Using PBE in VASP, we look for the pressure that gives Fe6TeSe5 (R32) a mean nearest-neighbour distance of 2.454 Å, within 0.003 Å. Calculations are available only at the following settings: 0, 2, 4 and 8 GPa.

Starting at 0 GPa, we find 2.470 Å. The value so far is too high. Since pressure usually brings the atoms closer together, the next setting lies on the side that corrects this, and it is 2 GPa. It gives 2.454 Å. This lies within the tolerance of the target, so the search ends after two runs.